# Finding a crystal with a wanted formation energy among crystals that contain titanium

Goal of this workflow: among 9 crystals that contain titanium, find one whose formation energy is within 0.0900 eV/atom of −0.9184 eV/atom. The candidates are calculated one at a time in ABINIT at the PBE level. From earlier calculations, the mean nearest-neighbour distance of every candidate is already known:

| candidate | structure | mean nearest-neighbour distance (Å) |
|---|---|---|
| HfTi3O8 | P3m1 | 1.82 |
| SrTi2PbO6 | I-42m | 2.12 |
| TiAu | Pmma | 2.84 |
| CaTi2SnO6 | Amm2 | 1.95 |
| TiC | rock salt | 2.17 |
| ZrTiSiSnO8 | I-4m2 | 1.84 |
| TiSi2GeN4O2 | P1 | 1.71 |
| TiAl2 | Fddd | 2.73 |
| NaTi2BiO6 | R3 | 1.97 |

The search draws on a trend seen in earlier results for crystals that contain titanium: a larger mean nearest-neighbour distance mostly comes with a higher formation energy. The first candidate is NaTi2BiO6, and its formation energy comes out at −2.3968 eV/atom. That is too low, so we move to a crystal with a larger mean nearest-neighbour distance: TiAl2, at 2.73 Å. It gives −0.1748 eV/atom. That is too high, so we move to a crystal with a smaller mean nearest-neighbour distance: TiC, at 2.17 Å. It gives −0.9068 eV/atom. This crystal meets the target within the tolerance. The search took three runs in total.